### Films with (11-20) faces: search by ionisation energy

Which of 10 films with (11-20) faces has an ionisation energy of 6.780 eV, within 0.090 eV? We calculate the ionisation energy one candidate at a time with r2SCAN in VASP.

The following table gives the band gap of the candidates, taken from earlier calculations.

```
candidate          crystal structure    film  band gap (eV)
HgSe(11-20)                 wurtzite   4.4 Å           1.67
ZnGeN2(11-20)                    R3m   4.8 Å           0.78
SnPb4Te5(11-20)                 R-3m   4.5 Å           1.30
YAlO3(11-20)                    R-3c  10.5 Å           4.74
AlInO3(11-20)                    R3m   8.1 Å           2.10
ZnCdTeSe(11-20)                  R3m   6.4 Å           1.95
In3AsP2(11-20)                  P3m1   8.5 Å           1.46
SrAl2GaAs(11-20)                P3m1   4.2 Å           0.90
Cd2HgTe2Se(11-20)               P3m1   4.5 Å           1.91
MgZn2N2(11-20)                 P-3m1   6.6 Å           0.99
```

Earlier results for films with (11-20) faces show that those with a larger band gap mostly have a higher ionisation energy. We use this to guide the choice.

1. We start with HgSe(11-20), which gives 5.674 eV.
2. The result is too low. Next comes AlInO3(11-20), whose band gap is larger at 2.10 eV, and it yields 6.695 eV.

This is the crystal we look for, and no further candidates are needed.